## Locating the strain along [1-100] under uniaxial stress at which NbWTe4 (P-6m2) attains a prescribed uniaxial stress

The question here is at which strain along [1-100] under uniaxial stress the uniaxial stress of NbWTe4 (P-6m2) reaches 1.940 GPa, within 0.200 GPa, and calculations with rev-vdW-DF2 in VASP 6.6.1 are used to answer it. It should be kept in mind that the available settings are restricted to -2, -1, +1 and +2 %, and no calculation can be performed between or beyond them.

We begin at −1 %, where the calculation gives −0.996 GPa. It is known that more stretching needs more tensile stress. With the current value too low, this fixes the side on which the search must continue, and the run with +1 % returned 1.005 GPa. Taking the last two results as lying on a straight line gives an estimate of about +1.9 % for the target. The closest setting available is +2 %, where the calculation gives 1.983 GPa. This meets the target 1.940 GPa within the tolerance, which concludes the search after three runs.

The runs described above are collected in the following table in the order in which they were carried out.

| strain (%) | uniaxial stress (GPa) |
|---|---|
| −1 | −0.996 |
| 1 | 1.005 |
| 2 | 1.983 |